**Finding the strain along [110] under uniaxial stress that gives MgSc (CsCl type) a chosen volume per atom**

Target: a volume per atom of 22.67 Å³ ± 0.02 Å³ for MgSc (CsCl type). Setting varied: strain along [110] under uniaxial stress. Method: PBEsol, run in the unnamed code. Only the settings -2, -1, 0, +1 and +2 % are available for runs.

Starting at -1 %, the result is 22.53 Å³.

The result so far is too low. As stretching a crystal usually gives it more volume, the search moves to +1 %, which yields 22.71 Å³.

The target lies between the results at -1 % and +1 %, so the next run is at 0 %. It gives 22.61 Å³.

No setting meets the target. 0 % and +1 % are neighbours whose results bracket 22.67 Å³, but neither lies within the tolerance. The closer is +1 %, with 22.71 Å³. A straight line between the two reaches 22.67 Å³ at about +0.6 %.

In order, the runs were as follows.

| strain (%) | volume per atom (Å³) |
|---|---|
| -1 | 22.53 |
| 1 | 22.71 |
| 0 | 22.61 |